### Finding the strain along [001] under uniaxial stress that gives TaNbO5 (Pmn2_1) a chosen uniaxial stress

The aim of this experiment is to find the strain along [001] under uniaxial stress at which TaNbO5 (Pmn2_1) has a uniaxial stress of −3.14 GPa, with a tolerance of 0.70 GPa. The runs use PBEsol in GPAW 26.7.0. Calculations are available only at the following settings: -3, -1.5, +1.5 and +3 %.

A first calculation at +3 % returns 6.42 GPa.

The value so far is too high. Since more stretching needs more tensile stress, the next run moves to +1.5 %, which gives 3.28 GPa.

A linear estimate from the last two points puts the target near −1.6 %, so the run is made at −1.5 %, the closest setting available, and gives −3.34 GPa.

This value satisfies the tolerance, so the protocol stops at this point.